**Finding the right defect formation energy among lead vacancies**

Looking for a defect formation energy of 4.01 eV within 0.10 eV among 12 lead vacancies, calculating one candidate at a time with PBE in VASP 6.6.1.

Below is the outward shift of the neighbours per candidate, as found in earlier calculations.

\begin{tabular}{lrrr}
\hline
candidate & crystal structure & defect & mean outward shift of neighbours (Å) \\
\hline
MgPb3Se4 & R-3m & Pb vacancy (site 2 of 2), cell of 31 atoms & 0.04 \\
Ti2SnPb3O9 & Cmm2 & Pb vacancy (site 1 of 2), cell of 29 atoms & 0.22 \\
SnPbTeSe & R3m & Pb vacancy, cell of 27 atoms & 0.11 \\
Si6SnPb & R3m & Pb vacancy, cell of 31 atoms & -0.57 \\
Au2PbP2 & Cmcm & Pb vacancy, cell of 29 atoms & -0.01 \\
GePb & zinc blende & Pb vacancy, cell of 31 atoms & -0.93 \\
TiPbSO2 & P4mm & Pb vacancy, cell of 29 atoms & 0.16 \\
PbTiO3 & P4mm & Pb vacancy, +0.5\% biaxial strain in the (001) plane, cell of 29 atoms & 0.10 \\
TiTaPb2O6 & P4/mmm & Pb vacancy, cell of 29 atoms & 0.03 \\
SnPb4Se3S2 & R-3m & Pb vacancy (site 2 of 2), cell of 29 atoms & 0.13 \\
Au4PbBi & F-43m & Pb vacancy, cell of 23 atoms & -0.06 \\
SnPb2SeS2 & P3m1 & Pb vacancy (next to 3 S and 3 Se), cell of 23 atoms & 0.21 \\
\hline
\end{tabular}

In earlier results for lead vacancies, those with a larger outward shift of the neighbours mostly showed a higher defect formation energy. So we lean on the outward shift of the neighbours when choosing.

Run 1 is the Pb vacancy in SnPbTeSe, and the defect formation energy comes out as 1.48 eV. Too low, so we chose the Pb vacancy in Ti2SnPb3O9, with a larger outward shift of the neighbours of 0.22 Å. It gives 3.99 eV. That settles it: this is the crystal we were looking for.